This run series determines the strain along [001] under uniaxial stress at which the minimum direct gap of Ba2HfO4 (I4/mmm) reaches 5.269 eV, within 0.006 eV. Each run is an HSE06@PBE calculation in GPAW. The structures used here come from a prior relaxation with PBEsol. Calculations are restricted to the settings -3, -2, -1 and 0 %.

At −1 %, the first run gives 5.224 eV.

The first value falls short of the target. To find the direction, a second run is made at −3 %. Its result is 5.298 eV.

The last two results define a straight line. This line meets the target at about −2.2 %. The next run uses the nearest setting, −2 %, and gives 5.266 eV.

The run at −2 % gives 5.266 eV. This meets the target of 5.269 eV. The search took three runs.

The table that follows gives all runs in the sequence in which they were carried out.

```
strain (%)  minimum direct gap (eV)
−1                            5.224
−3                            5.298
−2                            5.266
```